Pressure and the mean nearest-neighbour distance of LaAlO3 (cubic perovskite): locating a target value

Exercise: at which pressure does the mean nearest-neighbour distance of LaAlO3 (cubic perovskite) reach 2.064 Å, within 0.002 Å? We answer this with calculations using PBE in GPAW 26.7.0. Only the following settings can be computed: 0, 3, 6, 9 and 12 GPa.

First, a run at 0 GPa. This gives 2.068 Å. The value so far is too high. We know that pressure usually brings the atoms closer together. So the next setting is 6 GPa, on the side this points to. It gives 2.048 Å. The target falls between the values at 0 GPa and 6 GPa. The next setting, 3 GPa, lies between them. It gives 2.058 Å. The answer is that no available setting works. The target 2.064 Å lies between the results of the neighbours 0 GPa and 3 GPa, and both are outside the tolerance. The closest is 0 GPa, giving 2.068 Å. A straight line through the two results reaches the target near 1.2 GPa.